**Picking a crystal by its minimum direct gap from crystals of space group R-3c**

In this exercise I search 9 crystals of space group R-3c for a minimum direct gap of 2.233 eV, within 0.100 eV, calculating one candidate at a time with HSEsol in the unnamed code. The crystal structures come from an earlier relaxation with PBE.

The following table gives the known mean atomic mass of every candidate.

\begin{tabular}{lr}
\hline
candidate & mean atomic mass (u) \\
\hline
GaBO3 & 25.71 \\
AgNO3 & 33.97 \\
ScCoO3 & 30.38 \\
NaNO3 & 17.00 \\
ScAlO3 & 23.99 \\
LiNO3 & 13.79 \\
LaRhO3 & 57.96 \\
AlBO3 & 17.16 \\
InBO3 & 34.73 \\
\hline
\end{tabular}

I choose the candidates using a trend from earlier results: among crystals of space group R-3c, the minimum direct gap is mostly smaller where the mean atomic mass is higher.

1. The first candidate is GaBO3, and its minimum direct gap comes out as 5.647 eV.
2. I need a lower value, so I go to a crystal with a higher mean atomic mass. For LaRhO3, with 57.96 u, I get 2.228 eV.

With this result I have found the crystal I was looking for.